Determination of the share of Zn replaced by Cd that gives ZnTe (wurtzite) a specified band gap

Calculations with HSE06 in the unnamed plane-wave code are used to find the share of Zn replaced by Cd at which the band gap of ZnTe (wurtzite) comes to 2.29 eV, to within 0.04 eV. The underlying structures are those obtained from an earlier relaxation with r2SCAN. Calculations are available only at 0, 16.7, 66.7, 83.3 and 100 %.

A first calculation at 83.3 % yields 1.63 eV. The value is lower than the target. To establish which way to proceed, a second calculation is performed at 66.7 %, which yields 1.75 eV. The change was in the right direction, though insufficient. Continuing further, a run at 0 % gives 2.28 eV. The result meets the target of 2.29 eV within the tolerance, so the search stops after three runs.

The runs described above are listed below in the order in which they were carried out.

| share replaced (%) | band gap (eV) |
|---|---|
| 83.3 | 1.63 |
| 66.7 | 1.75 |
| 0 | 2.28 |